I looked for the shear strain between [110] and [001] at which the maximum zone-centre phonon frequency without LO shift of AlRu (CsCl type) comes to 312.0 cm⁻¹, within 2.0 cm⁻¹, using PET-OMat-S in UPET. We can only run the calculations at 0, +1.5, +3 and +4.5 %.

At +4.5 %, the first run gives 337.6 cm⁻¹.

With the first run at the limit of the range giving a value that was too high, every remaining setting lies on one side of it. Next in line was +1.5 %, which gave 315.9 cm⁻¹.

The value moved toward the target but did not reach it. At 0 %, further along, it is 305.2 cm⁻¹.

No setting reaches the target of 312.0 cm⁻¹ within the tolerance. The target lies between the results for 0 % and +1.5 %, which are neighbouring settings, but neither result is close enough. The closest is +1.5 %, at 315.9 cm⁻¹. A straight line between the two results reaches 312.0 cm⁻¹ at about +1.0 %.

Here are the runs, in the order in which they were made:

```
strain (%)  max. phonon at Γ, no LO shift (cm⁻¹)
4.5                                        337.6
1.5                                        315.9
0                                          305.2
```